This brief seeks the pressure that brings the Debye temperature of LaS (rock salt) to 317 K within 1 K, using PBEsol in Quantum ESPRESSO 7.5. Runs can be performed only at 0, 2, 4 and 6 GPa.

Starting at 0 GPa gives 312 K.

Because the opening run sat at an extreme of the range and fell short, the search can move in one direction only. 2 GPa is next and yields 317 K.

This is within the tolerance, so the search ends.